## Which of the crystals that contain zinc has the desired Young's modulus

The target is a Young's modulus of 59 GPa, with a tolerance of 3 GPa, and the candidates are 14 crystals that contain zinc. Their Young's modulus is calculated one by one with SevenNet-l3i5 in SevenNet.

The volume per atom of each candidate, known from earlier calculations, is listed in the table below.

```
candidate      structure  volume per atom (Å³)
ZnSe           rock salt                19.412
Mg2ZnAl2Si3N8         Pm                10.791
Zn7SeS6              R3m                20.717
Zn2Cd2Te3Se          R3m                31.257
MgZnPt              Imma                16.626
MgZnGe2O6           C2/c                11.649
MgZnHg2Se4         I-42m                28.084
Zn7HgSe4S4            Pm                22.765
Zn2Hg2Te3S          Pmm2                30.411
ZnCdSi2As4           I-4                23.565
MgZn4S5              R3m                20.785
Mg5ZnAl2            Amm2                19.866
ZnCrSi                C2                13.224
Ba3ZnP2O          P4/mmm                31.224
```

Among crystals that contain zinc, earlier results show that those with a larger volume per atom mostly have a lower Young's modulus. This trend guided the choice of candidates.

The search begins with MgZn4S5, for which the calculation gives 71 GPa. With the result too high, Zn7HgSe4S4 is chosen next for its larger volume per atom of 22.765 Å³. It gives 60 GPa. This crystal is therefore the one that was sought, found after two runs.